**Screening crystals of three elements for a target minimum direct gap**

To find which of 11 crystals of three elements had a minimum direct gap of 1.03 eV (tolerance 0.08 eV), I calculated the minimum direct gap candidate by candidate using CP2K with PBE+D4. The structures were not relaxed in these runs, as that had already been done with PBE. The table below gives the known mean atomic mass of each candidate.

\begin{tabular}{lrr}
\hline
candidate & structure & mean atomic mass (u) \\
\hline
Li2Se3C & C2/m & 43.8 \\
Al2InN3 & Cm & 35.1 \\
Na3AuO2 & R-3c & 49.7 \\
InCu7O4 & C2/m & 52.0 \\
Al3AsP2 & P3m1 & 36.3 \\
Zn5Se3S2 & I-4m2 & 62.8 \\
Zn4CdSe5 & I-4m2 & 76.9 \\
MgZn5O6 & P31m & 37.3 \\
AgAsO3 & C2/c & 46.2 \\
Hg3Cl2O2 & P2\_1/c & 100.7 \\
AlGaO3 & R-3 & 28.9 \\
\hline
\end{tabular}

In earlier results for crystals of three elements, the minimum direct gap was mostly smaller when the mean atomic mass was higher, which I used to pick the next candidate.

1. The first candidate was Li2Se3C, and its minimum direct gap came out as 0.30 eV.
2. The result was below the target, so the next candidate needed a lower mean atomic mass. I chose AlGaO3 (28.9 u), which gave 3.85 eV.
3. A straight line through the last two results put the target at a mean atomic mass of about 40.7 u. Of the crystals left, MgZn5O6 came nearest (37.3 u), and it gave 1.07 eV.

With this crystal inside the tolerance, the search was complete after three runs.